Screening crystals of two elements for a target minimum direct gap

Target: a minimum direct gap of 1.000 eV, within 0.100 eV, among 8 crystals of two elements. Each candidate is calculated in turn with LDA in PySCF 2.15.1. The underlying structures come from a prior relaxation with rVV10.

Each candidate's mean atomic mass is already available, as listed below.

| candidate | structure | mean atomic mass (u) |
|---|---|---|
| SnS | Pnma | 75.38 |
| Sb2Se3 | Pnma | 96.09 |
| GeS | Pnma | 52.34 |
| WSe2 | P6_3/mmc | 113.93 |
| BN | P-6m2 | 12.41 |
| WTe2 | R3m | 146.35 |
| MgCl2 | CdI2 type | 31.74 |
| AlN | P-6m2 | 20.49 |

The choice is guided by earlier results for crystals of two elements: where the mean atomic mass is higher, the minimum direct gap is mostly smaller.

1. First, AlN is calculated: 2.087 eV.
2. Too high, so we move to a higher mean atomic mass: GeS, with 52.34 u, gives 1.242 eV.
3. Linear estimation from the last two results suggests a mean atomic mass near 61.46 u. Among the remaining crystals, SnS with 75.38 u is closest and gives 0.978 eV.

The result meets the target of 1.000 eV within tolerance, and the search ends with this crystal after three runs.